I went looking among 13 crystals of space group Imma for one with a band gap of 1.34 eV (tolerance 0.09 eV), running CP2K with PBE on one candidate after another. The atomic positions and cells were taken from a prior r2SCAN relaxation.

These are the candidates, each with its known mean atomic mass:

```
candidate  mean atomic mass (u)
SrZrO3                     45.4
LaIn2                     122.8
TiSnO3                     42.9
ZrNbN2                     53.0
LaAg2                     118.2
Cd3SnTe4                  120.8
LaZn2                      89.9
SrTiO3                     36.7
CaTiO3                     27.2
Hf2TiNbN4                  69.2
BaPbO3                     78.5
PbTiO3                     60.6
Ba2Ta2O7                   68.1
```

For crystals of space group Imma, previous results suggest that a higher mean atomic mass tends to mean a smaller band gap, and I picked candidates accordingly. I started with BaPbO3, whose band gap came out at 0.30 eV. As the last result was too low, the search moved to a lower mean atomic mass and took SrZrO3 (45.4 u), giving 1.37 eV. So this one fits, and I did not need to look further.